We looked for the biaxial strain in the (0001) plane at which the in-plane stress of InCuTe2 (R3m) comes to -0.763 GPa, allowing a tolerance of 0.200 GPa. Each run used PBEsol in GPAW 26.7.0. Bear in mind that we can only look at -1.6, -0.8, +0.8 and +1.6 %, since those are the settings for which runs can be done here.

The first run, at +1.6 %, gives 1.480 GPa.

The value so far is too high. Since more stretching needs more tensile stress, the next setting to try is -0.8 %, which gives -0.820 GPa.

This is within the tolerance of the target, so the search stops here after two runs.